The question to be answered is at which pressure the maximum zone-centre phonon frequency without LO shift of AlGaIn2P4 (R3m) reaches 446.03 cm⁻¹, within 1.00 cm⁻¹. It is answered by calculations with PBEsol in VASP. Calculations can be carried out at the following settings only: 0, 1, 2 and 3 GPa.

At 3 GPa, the calculation yields 448.46 cm⁻¹. The first run was made at the extreme setting, and the value obtained is too high. Only settings on one side remain, so 2 GPa is taken next. It gives 443.04 cm⁻¹. Between 2 GPa and 3 GPa, which are neighbours among the available settings, the result passes through 446.03 cm⁻¹. Neither value is within the tolerance, however. The setting 3 GPa comes closest, giving 448.46 cm⁻¹. If a straight line is drawn between the two results, the target is met at about 2.6 GPa.